Which of 12 crystals that contain aluminium has a minimum direct gap of 3.7 eV, to within 0.1 eV? To find out, the minimum direct gap is calculated for one candidate at a time with PBE in ABINIT.

The formation energy of every candidate is known from earlier calculations and is listed here.

```
candidate,formation energy (eV/atom)
TaAlO4 (Cmmm),-2.859
LaAlO3 (P3m1),-2.725
AlGa6As5P2 (Cm),-0.389
YAl4GaN6 (P3m1),-1.133
AlGa2InS6 (Cm),-0.670
AlGaO3 (Cm),-2.370
InAlN2 (R-3m),-0.313
Al2GaInN4 (Pmm2),-0.539
AlAgSi2N4 (I-4),-0.742
Al2Ga4Sb3P3 (Pmm2),-0.256
LaLuAl2O6 (P-3m1),-3.095
Al2CO (P-6m2),-1.204
```

For crystals that contain aluminium, past results indicate that the formation energy and the minimum direct gap tend to move in opposite directions. A higher formation energy therefore points to a smaller minimum direct gap, which informs the next choice. Beginning with Al2GaInN4, we obtain a minimum direct gap of 1.2 eV. To bring the value up, the next choice has a lower formation energy: LaLuAl2O6, at -3.095 eV/atom, giving 3.7 eV. The search ends with LaLuAl2O6, which gives 3.7 eV and so meets the target, after two runs.